**Finding the number of layers that gives SnS2 (CdI2 type) a desired band gap**

This section seeks the number of layers at which SnS2 (CdI2 type) attains a band gap of 1.39 eV, to within 0.01 eV, using PBE+D3 as implemented in Quantum ESPRESSO 7.5. The geometries were not relaxed anew here, but taken from an earlier relaxation with PBE+D3(BJ). Calculations are available only at 1, 2, 3 and 4 layers, so the answer can be given only in terms of these settings.

The search begins at 3 layers, where the calculation yields 1.47 eV. This value is above the target, and to find out which way to proceed a second run is made at 1 layer, which gives 1.56 eV. The direction of the last step was wrong, and the search accordingly moves to 4 layers, on the other side, where the result is 1.40 eV. No further calculation is required, as this result already lies within the tolerance.